For Ti2SiGe3 (C2), the strain along [001] under uniaxial stress giving a volume per atom of 15.42 Å³ within 0.01 Å³ is searched for, using r2SCAN as implemented in GPAW 26.7.0. The settings considered here are restricted to -1, -0.5, 0, +0.5 and +1 %.

The first run, at 0 %, yields 15.34 Å³. It is known that stretching a crystal usually gives it more volume. With the current value too low, the calculation was therefore repeated at +0.5 %, which yielded 15.38 Å³. From a straight line through the two most recent results, the target is expected at about +1.00 %. The run is made at +1 %, the nearest available setting, and gives 15.42 Å³. The target is thus reached within the tolerance, and the search was completed after three runs.